## How to set the biaxial strain in the (0001) plane so that In2TeC (R3m) reaches a chosen in-plane stress

To find the biaxial strain in the (0001) plane that brings the in-plane stress of In2TeC (R3m) to 2.09 GPa (within 0.20 GPa), I ran a series of PBE calculations with GPAW 26.7.0. Only the following settings are available for the runs: -2, -1, +1 and +2 %.

Starting at -2 %, the run gives -2.75 GPa. At this point the result is too low. The physics helps here: more stretching needs more tensile stress. So -1 % is the sensible next step, and it returns -1.30 GPa. From the last two results, a straight line hits the target at roughly +1.3 %. The nearest setting, +1 %, gives 1.16 GPa. Drawing a straight line through the last two points puts the target near +1.8 %. The closest setting I can use is +2 %, and it gives 2.20 GPa. That meets the target within the tolerance, and the search ends here.